Which of the 12 crystals that contain tin has a band gap of 2.17 eV? A result within 0.08 eV is accepted, and the band gap is obtained for each candidate separately from PBE+D3(BJ) calculations in GPAW. Before the values were computed, the structures were relaxed with LDA.

Values of mean atomic mass, already available for all candidates, are listed here.

<table>
<tr><th>candidate</th><th>structure</th><th>mean atomic mass (u)</th></tr>
<tr><td>GeSn</td><td>I-4m2</td><td>95.7</td></tr>
<tr><td>GeSn</td><td>NiAs type</td><td>95.7</td></tr>
<tr><td>CaSnO3</td><td>cubic perovskite</td><td>41.4</td></tr>
<tr><td>LiLaSn2O6</td><td>Pmm2</td><td>47.9</td></tr>
<tr><td>CaSnO3</td><td>P4mm</td><td>41.4</td></tr>
<tr><td>GeSn</td><td>zinc blende</td><td>95.7</td></tr>
<tr><td>ZnSnP2</td><td>I-42d</td><td>61.5</td></tr>
<tr><td>KLaSn2O6</td><td>P4/mmm</td><td>51.1</td></tr>
<tr><td>CaSnO3</td><td>R3m</td><td>41.4</td></tr>
<tr><td>LiMg2Sn</td><td>Cm</td><td>43.6</td></tr>
<tr><td>CuAuSn2</td><td>R-3</td><td>124.5</td></tr>
<tr><td>SiGeSn2N4</td><td>Pmc2_1</td><td>49.3</td></tr>
</table>

Earlier results for crystals that contain tin show a tendency for a higher mean atomic mass to go with a smaller band gap, and this tendency guides the search.

For LiLaSn2O6, taken first, the band gap comes out as 1.86 eV. A value below the target calls for a crystal with a lower mean atomic mass. The choice falls on CaSnO3 (cubic perovskite) (41.4 u), which yields 2.22 eV. This crystal is therefore the one sought, and the search is ended.